Searching among crystals that contain bromine for a given minimum direct gap

I wanted to find out which of 8 crystals that contain bromine had a minimum direct gap of 1.99 eV, within 0.07 eV. The candidates were calculated one at a time with r2SCAN+D4 in VASP. All crystals had first been relaxed with r2SCAN+D3(BJ), and these structures were then used for the calculations.

The following table lists the candidates with their mean atomic mass, which did not need to be calculated.

| candidate | structure | mean atomic mass (u) |
|---|---|---|
| BiSeBr | Pnma | 122.62 |
| BiSBr | Pnma | 106.98 |
| C5Br4 | P2_1/c | 42.19 |
| SiBr4 | P2_1/c | 69.54 |
| SbBr3 | R-3 | 90.37 |
| BiBrO | Pnma | 101.63 |
| BiTeBr | Pnma | 138.83 |
| Cd3Br4Cl2 | P-1 | 80.86 |

Among crystals that contain bromine, a higher mean atomic mass had mostly come with a smaller minimum direct gap in earlier results, so this trend was followed when picking candidates.

First, BiSBr was calculated, giving a minimum direct gap of 2.37 eV.

The value was too high. The next candidate therefore had a higher mean atomic mass: BiSeBr, with 122.62 u, which gave 1.99 eV.

The result was within the tolerance, so this crystal was the one looked for.